Matching the mean nearest-neighbour distance of MoS2 (single layer) to a target value through the strain along the line at right angles to a shortest lattice vector under uniaxial stress

The aim is a mean nearest-neighbour distance of 2.4447 Å for MoS2 (single layer), within 0.0003 Å. The strain along the line at right angles to a shortest lattice vector under uniaxial stress required is searched for with REBO in LAMMPS 22 Jul 2025. Calculations are available for -1.6, -0.8, 0, +0.8 and +1.6 % only.

Starting at 0 %, a value of 2.4439 Å is obtained. It is known that stretching a crystal usually moves its atoms apart. As the current value is too low, +1.6 % is run next and gives 2.4455 Å. From the last two runs, a straight line suggests about +0.80 %. The closest setting available is +0.8 %, which yields 2.4446 Å. The target of 2.4447 Å is met within the tolerance, and the search is stopped.